Tuning the density of Fe7CoNi5Pd (P4mm) by biaxial strain in the (001) plane

The target is a density of 9.174 g/cm³ for Fe7CoNi5Pd (P4mm), with a tolerance of 0.006 g/cm³. The setting varied is biaxial strain in the (001) plane, and each point is calculated with PBEsol in VASP 6.6.1. Runs are restricted to -1.5, -1, -0.5 and 0 %, with no intermediate settings possible.

The first run, at 0 %, gives 9.052 g/cm³.

Because stretching a crystal usually lowers its density, a value that is too low points to −1 % as the next setting. That run gives 9.132 g/cm³.

By a linear estimate, the target lies at about −1.52 %. The next run uses −1.5 %, the nearest available, and gives 9.174 g/cm³.

With the result this close to 9.174 g/cm³, within the tolerance, no further runs are needed. The search took three runs.